**Searching over the uniaxial strain along z for a wanted minimum direct gap of Ga2O3 (corundum)**

Which uniaxial strain along z gives Ga2O3 (corundum) a minimum direct gap of 2.71 eV? A result within 0.01 eV counts as a hit. Runs are made with PBE in the unnamed code. The calculations can be done only at -3, -2.25, -1.5, -0.75 and 0 %.

The first run is at 0 %. It gives 2.63 eV.

The first run sits at one end of the available settings. Its value is too low. Settings on one side remain to be tried. Next comes -0.75 %, with a result of 2.71 eV.

This value is close enough to the target. No further runs are needed.